# Searching crystals that contain aluminium for a given maximum zone-centre phonon frequency without LO shift

We search 12 crystals that contain aluminium for a maximum zone-centre phonon frequency without LO shift of 747 cm⁻¹, within 20 cm⁻¹. The calculations use PET-OMat-S in UPET 0.3.1. One candidate is done at a time.

Each candidate has a known volume per atom from earlier work. The values are these:

\begin{tabular}{lr}
\hline
candidate & volume per atom (Å³) \\
\hline
LaLuAl2O6 (I-42m) & 10.590 \\
NbAl10Mo (R-3) & 15.842 \\
AlInCoCu (P4mm) & 14.347 \\
Al3AsS3 (R3m) & 21.160 \\
Al2In3Sb3P2 (Imm2) & 29.725 \\
Zr3Ta2Al (R32) & 20.228 \\
Al3Co2Ag (P2/m) & 13.512 \\
Al2In2BiP3 (Amm2) & 26.305 \\
Ti2AlMo (P4/mmm) & 16.204 \\
Al2PdSi2 (P-3m1) & 17.357 \\
AlGa3In2N6 (Pm) & 12.960 \\
YScAl2N4 (P4/mmm) & 11.250 \\
\hline
\end{tabular}

For crystals that contain aluminium, a larger volume per atom mostly goes with a lower maximum zone-centre phonon frequency without LO shift. We use this to pick the next candidate.

First candidate: Al2In2BiP3, giving 403 cm⁻¹. The result is below the target. So the next pick is NbAl10Mo, with a smaller volume per atom of 15.842 Å³. It gives 376 cm⁻¹. For NbAl10Mo the value went the wrong way. The rule of thumb failed here. The volume per atom is not the only factor. The search continues. Since the result is too low, the next candidate has a smaller volume per atom. This is YScAl2N4, with 11.250 Å³. Its result: 736 cm⁻¹. The tolerance is met, so this is the crystal we wanted.